Task: search 15 crystals that contain indium for a band gap of 1.81 eV within 0.09 eV, running PBE+D3(BJ) in GPAW for one candidate at a time. The geometries come from an earlier relaxation with another method, PBE.

Each candidate's mean atomic mass is available from the start:

| candidate | structure | mean atomic mass (u) |
|---|---|---|
| In2AsN | Pmn2_1 | 80 |
| Al2Ga5InAs8 | Cm | 70 |
| AlIn2SbAs2 | I-4m2 | 88 |
| AlIn3AsP3 | Pm | 67 |
| GaInAs2 | Cm | 84 |
| AlIn3As4 | Amm2 | 84 |
| AlIn5P6 | Cm | 66 |
| GaIn3As2N2 | Cmm2 | 74 |
| AlGa2InSb4 | P1 | 96 |
| AlInP2 | R3m | 51 |
| In2SiGeO7 | Cm | 40 |
| GaInBi2O6 | R3 | 70 |
| LiInO2 | I4_1/amd | 38 |
| AlInO3 | C2/m | 38 |
| Ga3InO6 | R3 | 42 |

Earlier results for crystals that contain indium show mean atomic mass and band gap mostly moving in opposite directions: a higher mean atomic mass, a smaller band gap. The next candidate is chosen accordingly. The search begins with GaIn3As2N2, giving 0.00 eV. To bring the value up, we choose a lower mean atomic mass. In2SiGeO7 has 40 u and gives 2.13 eV. A linear estimate places the target at about 45 u in mean atomic mass. Of the remaining crystals, Ga3InO6 (42 u) is nearest. Result: 1.74 eV. This is the one looked for. It agrees with 1.81 eV within the tolerance.